Our task is to find the strain along [001] under uniaxial stress at which LaYAl2O6 (I-42m) has a mean nearest-neighbour distance of 1.9833 Å, within 0.0020 Å. Calculations with MACE-MPA-0, run in MACE, will answer it. We can carry out runs at -4.5, -3, -1.5 and 0 % and at no other settings.

The first run, at 0 %, gives 2.0156 Å. So far the value is too high. Physics gives a clear hint here: stretching a crystal usually moves its atoms apart. Following that hint, we move to −1.5 % and obtain 2.0048 Å. A straight line through the last two runs reaches the target at about −4.5 %. The nearest setting available is −4.5 %, which gives 1.9839 Å. The search is finished, since this value is close enough to 1.9833 Å. It took three runs.